For InPdSn2 (P-3m1), which biaxial strain in the (10-10) plane gives a density of 7.70 g/cm³? Within 0.01 g/cm³ is close enough. Calculations with PET-OMat-S in UPET 0.3.1 will tell. Only a fixed set of settings is allowed: -2.4, -1.2, 0, +1.2 and +2.4 %.

Run one, at 0 %, returns 7.64 g/cm³. The current value is too low. It is known that stretching a crystal usually lowers its density. This points towards -2.4 %, which gives 7.75 g/cm³. A straight line through the last two runs reaches the target at about -1.3 %. The nearest setting available is -1.2 %. It gives 7.70 g/cm³. The target is met at -1.2 %, with 7.70 g/cm³. In total we needed three runs.